We look for a minimum direct gap of 3.50 eV, within 0.10 eV, among 11 crystals of space group C2. Each candidate gets its own PBEsol calculation in VASP 6.6.1. Already known for all candidates is the mean atomic mass, listed here:

```json
[
  {"candidate": "Zn2SnO3", "mean atomic mass (u)": 50},
  {"candidate": "KLiTa2O6", "mean atomic mass (u)": 50},
  {"candidate": "NaLi3H8N4", "mean atomic mass (u)": 7},
  {"candidate": "TiSi2O6", "mean atomic mass (u)": 22},
  {"candidate": "ZrWBi2O8", "mean atomic mass (u)": 68},
  {"candidate": "WSnS5", "mean atomic mass (u)": 66},
  {"candidate": "YSc2Ga3N6", "mean atomic mass (u)": 39},
  {"candidate": "WSnO5", "mean atomic mass (u)": 55},
  {"candidate": "Ga5As2P3", "mean atomic mass (u)": 59},
  {"candidate": "Si2CO6", "mean atomic mass (u)": 18},
  {"candidate": "Ti3SiO8", "mean atomic mass (u)": 25}
]
```

We rely on a trend seen in crystals of space group C2. There, the minimum direct gap is mostly smaller when the mean atomic mass is higher. The trend applies only to crystals of space group C2.

Zn2SnO3 is calculated first and gives 0.62 eV.

Too low. Next comes Si2CO6, whose mean atomic mass is lower at 18 u. Its result is 6.29 eV.

Drawing a straight line through the last two points gives a mean atomic mass near 34 u. YSc2Ga3N6, at 39 u, is the nearest remaining choice. It yields 1.72 eV.

A straight line through the last two results puts the target at a mean atomic mass of about 31 u. Of the remaining candidates, Ti3SiO8 comes nearest, at 25 u. It gives 3.47 eV.

Its result meets the target of 3.50 eV. This crystal is the answer.